### A crystal with a wanted mean nearest-neighbour distance among crystals of four elements

Problem: which of 10 crystals of four elements has a mean nearest-neighbour distance of 2.59 Å, within 0.02 Å? The mean nearest-neighbour distance is calculated for one candidate at a time with HSE06 in VASP 6.6.1.

For every candidate, the mean atomic mass is known in advance:

<table>
<tr><th>candidate</th><th>mean atomic mass (u)</th></tr>
<tr><td>MgIn2SnAs4 (P1)</td><td>84.0</td></tr>
<tr><td>LiGaHg2Te4 (I-4)</td><td>123.5</td></tr>
<tr><td>CdCu2SiTe4 (I-4)</td><td>97.2</td></tr>
<tr><td>Ga4Ge2SeS (I-4)</td><td>66.9</td></tr>
<tr><td>Sr2ScRuO6 (C2/m)</td><td>41.7</td></tr>
<tr><td>Al2CuAgTe4 (I-4)</td><td>92.0</td></tr>
<tr><td>Zn2AlAgS4 (I-42m)</td><td>49.2</td></tr>
<tr><td>In4SeC2S (I-4)</td><td>74.3</td></tr>
<tr><td>Zn2GaAgS4 (Aem2)</td><td>54.6</td></tr>
<tr><td>SiGeN2O (Cc)</td><td>28.9</td></tr>
</table>

Since earlier results for crystals of four elements show that a higher mean atomic mass mostly comes with a larger mean nearest-neighbour distance, the mean atomic mass serves as a guide.

The first candidate is Sr2ScRuO6, whose mean nearest-neighbour distance comes out as 2.07 Å. As the value falls short of the target, the next candidate should have a higher mean atomic mass. This is Al2CuAgTe4, at 92.0 u, which gives 2.65 Å. The last two results, joined by a straight line, point to a mean atomic mass of about 86.8 u. Nearest among those left is MgIn2SnAs4 (84.0 u), which yields 2.61 Å. Here we have found the crystal in question, and no further run is needed.